Which biaxial strain in the (0001) plane brings the band gap of In4Se3S (P3m1) to 1.2 eV, within 0.1 eV, can be answered with PBE0@PBE calculations in GPAW 26.7.0, and that is what was done here. The geometries used here come from an earlier relaxation with PBE+D3(BJ). We can run the calculation at -2, -1, 0, +1 and +2 % and at no other setting.

The search begins at 0 %, which gives 1.7 eV. The value is above the target. With only one run there is no way to know which direction helps, so a second calculation at +1 % follows and yields 1.5 eV. A straight line through the last two runs reaches the target at about +2.5 %. The nearest available setting is +2 %, which gives 1.2 eV. That falls within the tolerance, so no further runs are needed.